Matching a target electron affinity within films with (010) faces that contain oxygen

To find an electron affinity of 5.3 eV within 0.1 eV among 14 films with (010) faces that contain oxygen, candidates are calculated one at a time with HSE06 in VASP. Structural relaxation was carried out beforehand with PBEsol.

The table lists the band gap of each candidate from previous calculations.

```
candidate,crystal structure,film,band gap (eV)
Cd2SnO4(010),–,"10 Å, Cd at the surface",2.08
ZrHfO4(010),P2_1/m,5.4 Å,4.61
V2SeO4(010),–,"12 Å, Se at the surface",1.57
V2SO4(010),–,"12 Å, S at the surface",2.05
ScAl2InO6(010),P2_1/c,7.7 Å,4.01
Al2O3(010),Pbcn,9.6 Å,4.17
V2O5(010),Pmmn,17.3 Å,2.40
SiGeO4(010),Cmmm,12.3 Å,3.94
CdPdO3(010),Cc,21.3 Å,0.17
CdBiBrO2(010),P2_1/m,4.2 Å,4.13
AgBiO2(010),C2/m,3.5 Å,3.06
HfTiO4(010),P2_1/m,3.8 Å,5.82
TaVO5(010),P2_1/m,9.3 Å,2.55
GeSnO4(010),P2_1/c,9.3 Å,3.39
```

Since earlier results for films with (010) faces that contain oxygen show that a larger band gap mostly goes with a smaller electron affinity, the choice follows this trend. For the first candidate, Cd2SnO4(010), the electron affinity is 4.8 eV. This is too low, so a crystal with a smaller band gap follows: V2SO4(010) (2.05 eV), which gives 5.3 eV. This is the crystal sought, and the search ends.